The task is to find, among 12 crystals of space group F-43m, one with a mean nearest-neighbour distance of 2.3831 Å within 0.0300 Å. Candidates are calculated one after another using PBE in SIESTA. For every candidate, the mean atomic mass is already known and is given in the following table.

| candidate | mean atomic mass (u) |
|---|---|
| AlNiWMo | 91 |
| BaSrZrPbO6 | 62 |
| AlNiAgRu | 74 |
| CsKTeCl6 | 57 |
| K2InTl | 99 |
| ZnCr4FeS8 | 42 |
| Li2CuGe | 38 |
| AlNi2Ag | 63 |
| BaGaCuH6 | 31 |
| ZnFeCoSi | 52 |
| KIO4 | 38 |
| LuYAuOs | 163 |

Among crystals of space group F-43m, a higher mean atomic mass has mostly gone with a larger mean nearest-neighbour distance in earlier results. This helps us decide which candidate to try.

1. For AlNi2Ag, the first candidate, the calculated mean nearest-neighbour distance is 2.5861 Å.
2. The value lies above the target, and the next choice is therefore ZnCr4FeS8, with a lower mean atomic mass of 42 u. Its result is 2.3639 Å.

As this falls within the tolerance, the search ends with this crystal, after two runs in total.